Among 11 crystals that contain potassium, the one with a volume per atom of 41.69 Å³, within 0.90 Å³, is sought. The volume per atom is calculated for one candidate at a time, with PBE in GPAW 26.7.0. Known values of mean atomic mass are given for all candidates in the following table.

\begin{tabular}{lrr}
\hline
candidate & structure & mean atomic mass (u) \\
\hline
KNaNiF4 & I4mm & 28 \\
K2NaCl3 & I4/mmm & 35 \\
K2BaS2 & P-3m1 & 56 \\
K3NaCr2O8 & P-3m1 & 27 \\
KSr2AsCl2 & P-6m2 & 60 \\
KNaGeAs2 & Ima2 & 57 \\
K2SnCl6 & P2\_1/c & 46 \\
K6CdTe4 & P6\_3mc & 78 \\
KAuBr2 & P-3m1 & 99 \\
K2O & antifluorite & 31 \\
K3Sb & Fm-3m & 60 \\
\hline
\end{tabular}

The choice is guided by earlier results for crystals that contain potassium. In these, a higher mean atomic mass mostly went with a larger volume per atom. For K2SnCl6, taken first, a volume per atom of 30.80 Å³ is found. The result is too low. A higher mean atomic mass is therefore sought. KSr2AsCl2 is chosen (60 u), and it gives 32.60 Å³. This is too low. So a crystal with a higher mean atomic mass is taken next: K6CdTe4, with 78 u. It gives 41.45 Å³. The crystal sought has therefore been found.